A search over the uniaxial strain along x for a chosen shortest interatomic distance of Ru (hcp)

At which uniaxial strain along x does the shortest interatomic distance of Ru (hcp) reach 2.611 Å, within 0.001 Å? We answer this with a series of LDA calculations in the unnamed plane-wave code. Because the runs could be performed only at -3, -2.5, -2, -1.5, -1, -0.5, 0, +0.5, +1, +1.5, +2, +2.5 and +3 %, the search for the wanted value is restricted to these settings.

The search opens with a run at +1 %, which gives 2.619 Å. The value so far was too high. Because stretching a crystal usually moves its atoms apart, the next run used 0 %, which gave 2.617 Å. Following a linear estimate of about -3.00 % from the last two runs, we take the closest available setting, -3 %, which gives 2.595 Å. A straight line through the last two runs reaches the target at about -0.82 %. The nearest available setting is -1 %, which gives 2.611 Å. That is close enough to the target of 2.611 Å, and the search is complete after four runs.